**Search among crystals that contain aluminium for a target density**

Which of 11 crystals that contain aluminium has a density of 6.049 g/cm³, within 0.200 g/cm³? The density is calculated with PBE in VASP, one candidate at a time.

The mean atomic mass of each candidate is already known:

| candidate | mean atomic mass (u) |
|---|---|
| AlB3P4 (P-4m2) | 22.9 |
| AlGeSbH2 (R3m) | 44.7 |
| AlBBi2 (P-4m2) | 113.9 |
| AlIn2N3 (Cmc2_1) | 49.8 |
| AlC (wurtzite) | 19.5 |
| KAl2 (rutile) | 31.0 |
| AlIr3Ge (Pm-3m) | 135.3 |
| Al3N (R3m) | 23.7 |
| Al3BP4 (P3m1) | 27.0 |
| Al4Ga3 (F-43m) | 45.3 |
| Al3Pt (P-3m1) | 69.0 |

Within crystals that contain aluminium, earlier results show mean atomic mass and density mostly rising together, a higher mean atomic mass with a higher density. This guides the search.

1. First candidate: KAl2. Its density comes out as 1.161 g/cm³.
2. The value lies below the target, so Al3Pt is chosen for its higher mean atomic mass, 69.0 u. It yields 6.181 g/cm³.

This meets the target within the tolerance, so the search ends here with this crystal.